**Exercise: the biaxial strain in the (100) plane that gives BiSbSe3 (Cc) a chosen in-plane stress**

Find the biaxial strain in the (100) plane at which BiSbSe3 (Cc) has an in-plane stress of -0.6 GPa, within 0.1 GPa. The runs use PBE in VASP 6.6.1. The search is restricted to -2, -1, +1 and +2 %, since no other settings can be run.

Run 1, at +1 %, gives 0.4 GPa.
The value is too high. We know that more stretching needs more tensile stress, so -1 % is the setting to try, and it yields -0.4 GPa.
Right direction, but not far enough. Going on to -2 % gives -0.9 GPa.
The search ends without a match: -2 % and -1 % are neighbouring settings whose results bracket -0.6 GPa, yet both miss the tolerance. Closest is -1 % (-0.4 GPa). Linear interpolation places -0.6 GPa at about -1.4 %.